Selecting from crystals of space group I-4m2 by band gap

Target: a band gap of 1.10 eV, within 0.05 eV, among 10 crystals of space group I-4m2. Candidates are run one by one with r2SCAN in the unnamed code.

Known formation energy of the candidates, from earlier calculations, is listed below.

```
candidate    formation energy (eV/atom)
TiSi2C3                           -0.23
ScPbSe2I                          -1.14
PtGe                              -0.03
Si2Ge2SnC                          0.43
ScGeSe2I                          -0.90
NbGaO4                            -2.49
ScSnSe2I                          -1.03
MgZn2Hg2Te5                       -0.50
InAgAu2                           -0.15
GaIn2As2N                         -0.17
```

Among crystals of space group I-4m2, a higher formation energy has mostly gone with a smaller band gap in earlier results, and the choice follows this.

For MgZn2Hg2Te5, the first candidate, the result is 0.73 eV. That is too low, so a crystal with a lower formation energy is next: ScGeSe2I, at -0.90 eV/atom. It gives 1.10 eV. The match to 1.10 eV identifies this crystal as the one sought. Two runs were made in all.